The biaxial strain in the (001) plane that gives HfO2 (rutile) a chosen volume per atom

Calculations with PBE, run in Quantum ESPRESSO, were used to find the biaxial strain in the (001) plane that brings the volume per atom of HfO2 (rutile) to 13.088 Å³, allowing a deviation of 0.050 Å³. For this question the available runs cover -3, -1.5, 0, +1.5 and +3 % only.

A first calculation at 0 % returns 12.838 Å³. The value so far is too low, and since stretching a crystal usually gives it more volume, the next setting to try is +3 %, which gives 13.397 Å³. By a linear estimate from the last two runs, the target should lie near +1.3 %. Using the closest available setting, +1.5 %, gives 13.111 Å³. This meets the target of 13.088 Å³ within the tolerance, and the search is complete.